The aim here is to find the biaxial strain in the (0001) plane at which the strain normal to the plane of AlGe2SbSe5 (P3m1) equals -1.453 % to within 0.100 %. The calculations use rev-vdW-DF2 as implemented in VASP 6.6.1. Calculations are available only at -1.6, -0.8, +0.8 and +1.6 %.

The initial run is made at -1.6 % and gives 1.401 %. It is known that a crystal that is stretched in a plane usually gets thinner across it. Given a result that is too high, the search continued with +0.8 %, which gave -0.712 %.

From a linear estimate through the last two points, the target lies at about +1.64 %. The next run therefore uses +1.6 % and gives -1.453 %. The target of -1.453 % is met at +1.6 %, where the value is -1.453 %. The search required three runs.